Which uniaxial strain along x gives TiAl (P4/mmm) the pressure we want?

At which uniaxial strain along x does the pressure of TiAl (P4/mmm) reach 2.8 GPa, within 0.1 GPa? I answer this with PBEsol calculations in the unnamed plane-wave code. You can choose among -3, -2.5, -2, -1.5, -1, -0.5, +1, +1.5, +2, +2.5 and +3 %, since these are the settings at which runs can be done.

I start at +3 % and get −3.3 GPa. The value so far is too low. Since stretching a crystal lowers the pressure in it, I know which side to search on, and I try +2 % next. It gives −2.3 GPa. By a straight line through the two most recent points, the target lies at about −3.10 %. At −3 %, the closest setting I can use, I get 3.9 GPa.

A straight line through the last two runs reaches the target at about −2.11 %. The nearest setting available is −2 %, and it gives 2.5 GPa. The target lies between the results at −3 % and −2 %, so I try −2.5 %, which lies between them. It gives 3.2 GPa. No setting reaches the target within the tolerance. The neighbouring settings −2.5 % and −2 % give results on either side of 2.8 GPa, but neither is close enough. The closest is −2 %, with 2.5 GPa. A straight line between the two results reaches 2.8 GPa at about −2.21 %.